Which of these 9 crystals that contain hafnium comes to a band gap of 3.84 eV within 0.20 eV? Candidates are taken one at a time, with HSE06@PBE calculations in GPAW. These runs used structures relaxed previously with PBE.

The mean atomic mass is available for all the candidates, as follows.

```
candidate	structure	mean atomic mass (u)
Hf3SnO8	Cmmm	65.18
Zr3HfS8	P1	59.05
Zr2HfO6	I4/mmm	50.77
BaHfS3	P6_3/mmc	82.40
Sr3HfF10	Pmmm	45.10
BaSrZrHfO6	P4/mmm	59.07
HfSiO4	I4_1/amd	45.10
CaHfO2F2	R3m	48.09
SrHf2SnO6	P4/mmm	65.93
```

As a guide: in earlier results for crystals that contain hafnium, a higher mean atomic mass usually came with a smaller band gap.

A first run on Hf3SnO8 returns a band gap of 4.48 eV. As the result is above the target, the next candidate should have a higher mean atomic mass. SrHf2SnO6, at 65.93 u, comes out at 4.24 eV. Since that is too high, BaHfS3 is run next for its higher mean atomic mass (82.40 u). It gives 1.08 eV. Search closed without a match. On the results so far and the rule guiding the search, the crystal sought should have a mean atomic mass between 65.93 u and 82.40 u, but none of the untried candidates falls in that range. The nearest result was that of SrHf2SnO6, at 4.24 eV.